Finding a crystal with the right shear modulus among crystals of space group P2/m that contain oxygen

Among 9 crystals of space group P2/m that contain oxygen, which one has a shear modulus of 91.58 GPa, within 3.00 GPa? We calculate the shear modulus one candidate at a time with SevenNet-l3i5 in SevenNet 0.13.0.

Earlier calculations provide the formation energy for all of the candidates, collected in this table:

| candidate | formation energy (eV/atom) |
|---|---|
| Sr4ZrHfO8 | −3.12 |
| AlCuSb4O12 | −1.39 |
| AlAgSb4O12 | −1.37 |
| TiRu3O8 | −1.48 |
| HfSiSn2O8 | −2.26 |
| Si2GeSnO8 | −2.03 |
| AlAuSb4O12 | −1.28 |
| HfGeSn2O8 | −2.08 |
| GaInAg2O4 | −1.12 |

We lean on earlier results for crystals of space group P2/m that contain oxygen here, which show that those with a higher formation energy mostly have a lower shear modulus.

The first candidate is TiRu3O8, with a shear modulus of 73.52 GPa. We're below the target, so we pick HfGeSn2O8, whose formation energy of −2.08 eV/atom is lower. That gives 92.20 GPa. So the search stops here, since this crystal is the one we were after, found after two runs.